The aim is to find the biaxial strain in the (0001) plane at which the density of BaPbF6 (R-3m) reaches 5.958 g/cm³, to within 0.010 g/cm³. This is answered with optB88-vdW calculations in SIESTA. The available runs are restricted to -0.8, 0, +0.8 and +1.6 %.

The search begins at −0.8 %, where the value is 6.105 g/cm³. It is known that stretching a crystal usually lowers its density. With the present value too high, the search therefore moves to +0.8 %, which returns 5.964 g/cm³. With this the target of 5.958 g/cm³ is met to within tolerance, and no further runs are needed.